Our goal is a lattice parameter c of 11.5739 Å for CdPtH6 (R-3), within 0.0300 Å, and the setting we can change is the pressure. We find it by running LDA calculations in GPAW 26.7.0. It helps to know from the start that runs are possible only at 0, 1.5, 3 and 6 GPa and at no setting in between.

Our first calculation is at 6 GPa, and the result is 11.5091 Å. Let us use what we know from physics. The current value is too low, and pressure usually shortens the lattice parameters. That points us toward 1.5 GPa, and the calculation gives 11.7512 Å. The target lies between the results at 1.5 GPa and 6 GPa, so the next run is at 3 GPa, which lies between them. It gives 11.6639 Å. The search ends without a matching setting. The target of 11.5739 Å lies between the results for 3 GPa and 6 GPa, which are neighbouring settings, but neither result is within the tolerance. The closer of the two is 6 GPa, with 11.5091 Å. A straight line between the two results would reach the target at about 4.7 GPa.